Locating the number of layers that yields a desired minimum direct gap for HfS2 (CdI2 type)

For HfS2 (CdI2 type), we vary the number of layers until the minimum direct gap matches 1.79 eV to within 0.01 eV, calculated with PBEsol in FLEUR. The structures used here were obtained from an earlier relaxation with PBE+D3(BJ). No setting other than 1, 2, 3 and 4 layers can be sampled.

The first run, at 1 layer, gives 1.97 eV. The opening run at the edge of the range produced a value that is too high. With one side excluded, the search continues at 3 layers, which yields 1.83 eV. The result moved toward the target without reaching it. A run further on, at 4 layers, returns 1.79 eV. The search is complete after three runs, since this value matches the target within the tolerance.